## Locating the biaxial strain in the (001) plane that gives SiGe8Sn (Cm) a chosen volume per atom

Target: a volume per atom of 25.09 Å³ for SiGe8Sn (Cm), within 0.05 Å³. The setting varied is biaxial strain in the (001) plane, and each run uses SevenNet-0 in SevenNet 0.13.0. Calculations are restricted to -1.5, 0, +1.5 and +3 %, with no values in between.

The first run, at 0 %, gives 24.46 Å³.

Current value: too low. As stretching a crystal usually gives it more volume, the search turns to +3 %, which returns 25.08 Å³.

That meets the target of 25.09 Å³ within the tolerance, and the search stops after two runs.